Matching a wanted volume per atom for ZnTe (P6_422) by adjusting the biaxial strain in the (11-20) plane

For ZnTe (P6_422), which biaxial strain in the (11-20) plane brings the volume per atom to 25.7 Å³, within 0.1 Å³? Each trial is an HSE06 calculation in VASP 6.6.1. The available settings are -3.6, -2.4, -1.2 and 0 %. There are no runs at any other setting.

Starting point: 0 %, which gives 26.1 Å³.

Current value: too high. The physics says that stretching a crystal usually gives it more volume, so the next setting is -1.2 %, and it yields 25.7 Å³. That is close enough to 25.7 Å³, within the tolerance, so the search ends after two runs.